We sought the biaxial strain in the (111) plane at which the in-plane stress of SiGe3C4 (P-43m) reaches 5.437 GPa within 1.000 GPa, using MACE-MPA-0 calculations in MACE. Calculations are available only at the following settings: -3, -1.5, +1.5 and +3 %.

At −1.5 %, the calculation gives −6.352 GPa. Because more stretching needs more tensile stress, a value that is too low indicates on which side the target lies. The next run was therefore made at +3 % and yielded 11.658 GPa. Drawing a straight line through the two most recent runs gives an estimate of about +1.4 %. The nearest setting available is +1.5 %, which yields 5.992 GPa. With the target of 5.437 GPa reproduced within the tolerance, the search is complete.